We look for a crystal with a mean nearest-neighbour distance of 2.52 Å, give or take 0.03 Å, among 13 crystals that contain magnesium. The calculations use HSE06 in the unnamed code and are done for one candidate at a time.

To guide the search, we use the mean atomic mass of each candidate, which is already available:

```
candidate    structure  mean atomic mass (u)
Mg2VO3            Immm                 24.59
MgGeO3            Cmcm                 28.99
MgInAgSe3           Cm                 80.65
MgSiSbAs           P-4                 62.27
Mg2CdHg2Te5       Imm2                120.02
MgCdTe2          P-4m2                 97.98
Mg3N2             R-3c                 20.19
MgGa3Pt           I4mm                 85.71
BaMgF4          Cmc2_1                 39.60
MgZnTe2          I-42d                 86.22
Ba2MgS3          P-3m1                 65.86
Mg2SbN3         Cmc2_1                 35.40
Lu3MgO           Pm-3m                113.04
```

Earlier calculations on crystals that contain magnesium show that the mean nearest-neighbour distance mostly increases with the mean atomic mass. This rule, which we apply only to crystals that contain magnesium, guides the choice.

We start with Mg2VO3. The calculation gives 2.09 Å. Too low. We therefore choose MgSiSbAs, whose mean atomic mass is higher (62.27 u), and find 2.51 Å. This is the crystal we were looking for, so the search ends after two runs.